This exercise finds the biaxial strain in the (100) plane giving SnO2 (rutile) a minimum direct gap of 1.475 eV, within 0.040 eV. All runs are vdW-DF3-opt1 calculations in Quantum ESPRESSO 7.5. All structures had been relaxed beforehand with HSE06. The choice of settings is limited to -3, -1.5, 0, +1.5 and +3 %.

A first run at 0 % returns 1.024 eV. Since the value is too low and the direction is unknown, we try +3 %. This gives 0.704 eV.

A straight line through the last two points hits the target at about -4.2 %. At -3 %, the closest available, we obtain 1.448 eV. The value is close enough to the target, so the search ends after three runs.